Which biaxial strain in its plane gives TiTe2 (single layer) a work function of 4.907 eV, within 0.005 eV? Runs with PBE in VASP 6.6.1 are used to find it. Runs are available only at 0, +1.2, +2.4 and +3.6 %.

The first run, at +2.4 %, gives 4.936 eV. The result is too high. To learn the direction, a second run is made at 0 %. It gives 4.861 eV. A linear estimate from the last two runs puts the target near +1.5 %. The closest setting is +1.2 %, which gives 4.904 eV. No further runs are needed. The tolerance is met.